For BN (zinc blende), the pressure that gives an isotopically pure lattice thermal conductivity at 300 K of 2136.41 W/(m K) within 20.00 W/(m K) is determined with PBEsol, using ABINIT. Calculations can be carried out at 0, 4, 8, 12 and 16 GPa and at no other settings.

The first run, at 0 GPa, gives 1874.05 W/(m K). The first run was made at one end of the available settings, and its value was too low. Only settings on one side remain, so 8 GPa was run next. It gave 2057.07 W/(m K).

A straight line through the last two runs reaches the target at about 11.5 GPa. The nearest available setting, 12 GPa, gives 2141.93 W/(m K). With this, 2136.41 W/(m K) is reached within the tolerance, and no further setting is tried.